This search goes through 14 crystals that contain oxygen looking for a minimum direct gap of 4.5 eV within 0.1 eV. The minimum direct gap of each candidate comes from a separate DD-r2SCANH calculation in the unnamed plane-wave code. Structure relaxation was done in an earlier step, using r2SCAN. The following table gives the mean atomic mass of each candidate, known before the search starts.

| candidate | structure | mean atomic mass (u) |
|---|---|---|
| MgO | CsCl type | 20.15 |
| ZnSnO3 | R3c | 46.42 |
| La2MgSiO6 | R-3 | 42.62 |
| Ba2ZrTiO6 | Fm-3m | 50.97 |
| La2MgTiO6 | R-3 | 44.60 |
| MgO | R-3m | 20.15 |
| Hf3GeO8 | Immm | 61.34 |
| LaVO4 | I4_1/amd | 42.31 |
| Ba3TiSn2O9 | P-3m1 | 56.08 |
| ZrO2 | fluorite | 41.07 |
| Mg2SiGeO6 | C2/m | 24.53 |
| MgO | zinc blende | 20.15 |
| BiVO4 | I4_1/amd | 53.99 |
| YBiO4 | C2/c | 60.31 |

For crystals that contain oxygen, earlier calculations suggest that as mean atomic mass rises, minimum direct gap tends to fall. The choice of the next candidate follows this trend. For YBiO4, the first candidate, we get 2.8 eV. We need to go up, so we try La2MgSiO6, whose mean atomic mass of 42.62 u is lower. The calculation gives 6.6 eV. From the last two results, a linear estimate gives a mean atomic mass of about 52.40 u. Ba2ZrTiO6, at 50.97 u, is the closest remaining candidate, and the calculation gives 4.5 eV. That matches 4.5 eV within the tolerance, so this crystal is the one, found after three runs.